## Dependence of the minimum direct gap of ScInN2 (P4/mmm) on strain along [001] under uniaxial stress

The target is a minimum direct gap of 1.85 eV ± 0.01 eV for ScInN2 (P4/mmm). The strain along [001] under uniaxial stress is varied, and each setting is evaluated with HSE03 in the unnamed code. Prior to these calculations, the structures had been relaxed using PBEsol. Only the settings 0, +1, +2 and +3 % can be used for the runs.

An initial calculation at 0 % resulted in 1.93 eV. A value that was too high was obtained with the first run, which used an extreme setting. Settings on one side only are left to be tried. +2 % was run next and yielded 1.85 eV. With this result inside the tolerance, the search was concluded after two runs.